Question: at which share of P replaced by Sb does the volume per atom of AlP (zinc blende) reach 29.29 Å³, within 0.40 Å³? Calculations with PBEsol in VASP answer it. Runs are possible only at 0, 25, 50, 75 and 100 %.

The first run, at 25 %, gives 22.45 Å³. The result falls short of the target. With one run the direction is unknown, so the next run uses 50 %, which gives 24.56 Å³.

The change points the right way but falls short. We continue to 100 % and get 29.34 Å³. With this result inside the tolerance, the search ends. It takes three runs in all.